# Searching among crystals of space group C2/m for a given minimum direct gap

The task is to find, among 8 crystals of space group C2/m, one whose minimum direct gap is 1.034 eV within 0.100 eV. Candidates are calculated one by one with PBEsol, using the unnamed plane-wave code. Each candidate has a mean nearest-neighbour distance known from earlier calculations. These values appear in the following table.

\begin{tabular}{lr}
\hline
candidate & mean nearest-neighbour distance (Å) \\
\hline
NaBiO3 & 2.1715 \\
SiGe3O8 & 1.8264 \\
LuNbO4 & 1.9568 \\
Si3SnO8 & 1.8055 \\
Sr4SnPbO8 & 2.1669 \\
Pb7Te2S5 & 2.9664 \\
CsAg3S2 & 2.6449 \\
Al2Ga2SiO8 & 1.7783 \\
\hline
\end{tabular}

For crystals of space group C2/m, earlier results link a larger mean nearest-neighbour distance to a smaller minimum direct gap in most cases. The choice of the next candidate follows this rule. We begin with SiGe3O8, which gives 2.245 eV. Being too high, the value points to a larger mean nearest-neighbour distance. Accordingly, NaBiO3 (2.1715 Å) is calculated next, giving 1.244 eV. With the last value too high, CsAg3S2 is taken next, as its mean nearest-neighbour distance (2.6449 Å) is larger. The calculation yields 0.394 eV. In this case the search yields no crystal that meets the requirement. According to the calculations and the rule that directed the choice of candidates, the mean nearest-neighbour distance sought lies between 2.1715 Å and 2.6449 Å. None of the untried crystals has a value there. The closest of the results, 1.244 eV, was obtained for NaBiO3 in the course of three runs.